Choice of biaxial strain in the (010) plane for a target density of Nb3CrN4 (Imm2)

We search for the biaxial strain in the (010) plane that brings the density of Nb3CrN4 (Imm2) to 7.920 g/cm³, within 0.010 g/cm³, using r2SCAN calculations in the unnamed code. The available settings are limited to -1.5, -1, -0.5 and 0 %.

A first run at 0 % gives 7.863 g/cm³. The result so far is too low. The search continues on the side indicated by the fact that stretching a crystal usually lowers its density, with -1 % giving 7.991 g/cm³. By linear estimate from the last two runs, the target lies at about -0.45 %. The run at -0.5 %, the nearest setting available, gives 7.926 g/cm³. This is within tolerance of the target, 7.920 g/cm³, and the search ends after three runs.